The question is which thickness of a film with (110) faces brings the band gap of AgGaS2 (I-42d) to 1.64 eV, within 0.02 eV. Each run uses PBE in VASP. The search is limited to runs at 4.1, 6.1, 8.2 and 10.2 Å.

A first calculation at 10.2 Å yields 1.59 eV.
The first run sat at the edge of the settings and fell short. Only one side is left to try. 8.2 Å comes next and yields 1.65 eV.
The result lies within tolerance, and the search is complete after two runs.